Screening crystals that contain tin for a chosen value of volume per atom

This entry records a search among 16 crystals that contain tin for a volume per atom of 24.4 Å³, within 0.7 Å³. I run r2SCAN in VASP for one candidate at a time.

Each candidate is listed with its mean atomic mass, known beforehand.

```
candidate	structure	mean atomic mass (u)
Si2Ge2SnC	P3m1	55
HgGeSnO	R3m	102
Ni3Sn	Fm-3m	74
SnPb7Se4S4	Cmmm	126
Ti2SnPbO6	I4mm	52
Cs2SnI3Br3	R3m	112
CdAg2SnS4	Pmn2_1	72
Li8ZrSnO8	Amm2	22
HfSnS4	P-4m2	71
HfSiGeSnO8	I-4m2	44
Ni2Pd4GeSn2	Pm	95
Ba2NbSnO6	I4/m	58
Sr2RuSnO6	P4/mmm	49
Li2MgSnSe4	Pc	59
Ge3SnTe4	Cm	106
HfTiSn2O6	Fm-3m	56
```

Earlier results for crystals that contain tin show that those with a higher mean atomic mass mostly have a larger volume per atom. I use this to guide the choice.

For HfSnS4, the first candidate, I get 23.3 Å³. Too low, so I move to a higher mean atomic mass and pick Ni3Sn (74 u). The result is 12.6 Å³. Against the rule of thumb, Ni3Sn takes the value further from the target. So the mean atomic mass is not the only factor, and the search continues. To bring the value up I go to a higher mean atomic mass: Cs2SnI3Br3 at 112 u gives 42.1 Å³. Going by a straight line through the last two results, the target lies near a mean atomic mass of 89 u. The closest remaining candidate is Ni2Pd4GeSn2, at 95 u, which gives 15.6 Å³. The last two results define a straight line that reaches the target at a mean atomic mass of about 101 u. Of the candidates not yet calculated, HgGeSnO (102 u) is closest, and its result is 24.0 Å³. That matches the target of 24.4 Å³, so the search ends here after five runs.